This search goes through 13 crystals that contain molybdenum to find one with a minimum direct gap of 1.5 eV, within 0.1 eV. Candidates are calculated one by one with PBE, using CP2K. The structures used here are not relaxed with the same method. They were relaxed earlier with rev-vdW-DF2.

Below, the candidates are listed together with their mean atomic mass, which is known beforehand.

| candidate | mean atomic mass (u) |
|---|---|
| WMo2O6 (P3m1) | 52.4 |
| WMoSe4 (P-3m1) | 99.3 |
| WMoO4 (P-6m2) | 57.3 |
| WMo3S8 (P-6m2) | 60.7 |
| CdMoTeO6 (P-42_1m) | 48.0 |
| W2Mo2Te5Se3 (P3m1) | 119.5 |
| WMo3Se8 (P-6m2) | 92.0 |
| WMoO6 (Pm) | 47.0 |
| WMoO6 (Amm2) | 47.0 |
| WMoTe4 (P-3m1) | 131.7 |
| WMoS4 (P-6m2) | 68.0 |
| W3MoTe8 (Imm2) | 139.0 |
| WMo3Te6S2 (Imm2) | 108.5 |

Earlier results for crystals that contain molybdenum show that those with a higher mean atomic mass mostly have a smaller minimum direct gap. This rule guides the choice of the next candidate.

Starting with WMoSe4, we obtain 1.3 eV.

This is too low, so the next candidate should have a lower mean atomic mass. We take WMoS4, whose mean atomic mass is 68.0 u. It gives 1.5 eV.

The value is within the tolerance. This crystal is therefore the one sought, and the search ends after two runs.